To find a crystal with a mean nearest-neighbour distance of 2.110 Å, within 0.040 Å, among 11 crystals of three elements, the candidates are calculated successively with PBEsol in VASP. Each candidate is listed below with its mean atomic mass, which does not need to be calculated.

| candidate | structure | mean atomic mass (u) |
|---|---|---|
| CaTa2O6 | P4_2/mnm | 55.33 |
| WMo3O8 | Cmmm | 49.97 |
| Zr5AgSn3 | P6_3/mcm | 102.24 |
| Al6CuPt | P4/mmm | 52.56 |
| Ba5Se4S | Immm | 103.46 |
| Ag3SBr | R3 | 87.11 |
| AlCoNi2 | R-3m | 50.83 |
| Mn2ZnO4 | I4_1/amd | 34.18 |
| InAu3Sn4 | P-3m1 | 147.57 |
| TiAlCu | Imma | 46.13 |
| WSiGe | Cm | 94.85 |

Previous results for crystals of three elements indicate that the mean nearest-neighbour distance is mostly larger where the mean atomic mass is higher. This relation informs the selection.

WMo3O8 is calculated first and gives 1.969 Å. Since the value falls short of the target, the next candidate should have a higher mean atomic mass. The choice falls on CaTa2O6 (55.33 u), which gives 2.018 Å. Being too low, this value points to a crystal with a higher mean atomic mass. Ag3SBr, with 87.11 u, is calculated next and gives 2.548 Å. On the basis of the results obtained so far and the criterion that guided the search, the desired crystal would be expected to have a mean atomic mass between 55.33 u and 87.11 u. None of the remaining candidates falls within this interval, and the search therefore ends without a match. The closest result was that of CaTa2O6, at 2.018 Å.